# Finding the biaxial strain in the (0001) plane that gives PtMo (WC type) a chosen Fermi velocity

The question here is which biaxial strain in the (0001) plane gives PtMo (WC type) a Fermi velocity of 5.86 ×10⁵ m/s, to within 0.01 ×10⁵ m/s. Calculations with LDA, run in FLEUR MaX-R8.1, are used to answer it. Lattice and atomic positions were taken from an earlier relaxation carried out with PBEsol. We can perform runs at -3, -2, -1 and 0 %, but at no other settings.

A first calculation at -1 % returns 5.80 ×10⁵ m/s.

The value is too low so far. To learn how it responds, the next run is at -2 %, giving 5.85 ×10⁵ m/s.

At -2 %, with 5.85 ×10⁵ m/s, the target is met, after two runs in total.